At which pressure does H2C9S2I2N2 (P-1) reach a density of 3.15 g/cm³, to within 0.03 g/cm³? This is settled by rVV10 calculations run in the unnamed plane-wave code. Only 0, 2, 4 and 6 GPa are available as settings for the runs.

Run 1, at 0 GPa, comes out at 2.83 g/cm³. Because pressure raises the density, a value that is too low means stepping toward 4 GPa. Result: 3.32 g/cm³. Drawing a straight line through the two latest results puts the target at about 2.6 GPa, so 2 GPa is used as the nearest available setting. Result: 3.13 g/cm³. That is within tolerance, so the search stops here.